# Adjusting biaxial strain in the (0001) plane to reach a target mean nearest-neighbour distance for Ta2Mo4CN5 (P3m1)

At which biaxial strain in the (0001) plane does the mean nearest-neighbour distance of Ta2Mo4CN5 (P3m1) reach 2.1852 Å, within 0.0010 Å? I answer this with MACE-MPA-0 calculations in MACE. Calculations can be run at -2, -1, 0, +1 and +2 %, but not at values in between or beyond these.

The run at 0 % comes first and gives 2.1920 Å. The value so far is too high. Since stretching a crystal usually moves its atoms apart, I moved to -2 %, which gave 2.1794 Å. Drawing a straight line through the last two points, I expect the target at about -1.1 %. The run at -1 %, the nearest setting, gives 2.1857 Å. The value is within the tolerance, which completes the search in three runs.

The following table gives the complete sequence of runs, in the order I ran them.

| strain (%) | mean nearest-neighbour distance (Å) |
|---|---|
| 0 | 2.1920 |
| -2 | 2.1794 |
| -1 | 2.1857 |